The aim is to find which of 9 crystals that contain aluminium has a mean nearest-neighbour distance of 2.5252 Å, within 0.0300 Å. The mean nearest-neighbour distance is calculated for one candidate at a time with PBEsol in VASP. The mean atomic mass is already known for each candidate and is listed in the table below.

```
candidate     structure  mean atomic mass (u)
Al2SbAs          Pmn2_1                 62.66
AlRu2O4          spinel                 41.87
AlGaHgSe2          C2/m                 91.05
ZrAlNi            P-62m                 58.97
BeAlNi2         Heusler                 38.35
Al4NiCu2Ag         Pmmm                 50.20
TiAlO3              R32                 24.57
AlGa3In4N8          P-4                 50.47
AlGa6InAs4P4         P1                 61.48
```

Among crystals that contain aluminium, a higher mean atomic mass has mostly come with a larger mean nearest-neighbour distance in earlier results. The search used this to decide which candidate to try.

Starting with BeAlNi2, the calculated mean nearest-neighbour distance is 2.3758 Å.

Too low, so a crystal with a higher mean atomic mass is tried: AlGa3In4N8, at 50.47 u, which gives 1.9920 Å.

The result of AlGa3In4N8 goes against the rule of thumb and lies further from the target, so the mean atomic mass does not explain everything. The search continues. Since the value is too low, the next candidate is AlGaHgSe2, with a higher mean atomic mass of 91.05 u. Its result is 2.6946 Å.

Too high, so a crystal with a lower mean atomic mass is tried: Al2SbAs, at 62.66 u, which gives 2.5100 Å.

This is within the tolerance, and the search ended after four runs with this crystal.